The task is to find out at which pressure the lattice parameter a of MgGeAs2 (I-42d) equals 5.895 Å, within 0.006 Å, using calculations with Hartree-Fock in the unnamed plane-wave code. For this question, the runs are limited to 0, 1.5, 3 and 4.5 GPa. Other settings cannot be computed here.

At 0 GPa, the first calculation gives 6.008 Å. So far the value is too high. Here some physics helps: pressure usually shortens the lattice parameters. Following that, we try 1.5 GPa and get 5.967 Å. If we draw a straight line through the last two results, it hits the target at about 4.1 GPa. We run the nearest available setting, 4.5 GPa, and get 5.896 Å. Good, that lies within the tolerance of the target value. The search ends here.